Sequential HISS calculations in the unnamed plane-wave code are used to identify, among 14 crystals that contain tungsten, a crystal with a density of 21.2 g/cm³ within 0.4 g/cm³.

For guidance, the already known mean atomic mass of the candidates is tabulated below.

```
candidate         mean atomic mass (u)
V2WO6 (P4_2/mnm)                  42.4
Nb2W (I4/mmm)                    123.2
VW2 (I4/mmm)                     139.5
NiWO4 (P2/c)                      51.1
TiTaW2 (Heusler)                 149.1
WSi2 (Fddd)                       80.0
AlWSe2S2 (Cmmm)                   72.1
WSi2 (I4/mmm)                     80.0
IrWO4 (I4_1md)                    73.3
WB (I4_1/amd)                     97.3
V2W (I4/mmm)                      95.2
WP2 (Cmc2_1)                      81.9
Ti3Ru2W (P4/mmm)                  88.3
Pt3W (I4/mmm)                    192.3
```

Candidates are ordered using a trend found earlier for crystals that contain tungsten, in which a higher mean atomic mass mostly goes with a higher density.

The first candidate, V2WO6, gives a density of 6.7 g/cm³. The value falls short of the target. Pt3W, whose mean atomic mass is higher at 192.3 u, is calculated next. It gives 21.4 g/cm³. This is the crystal that was sought, and the search ends.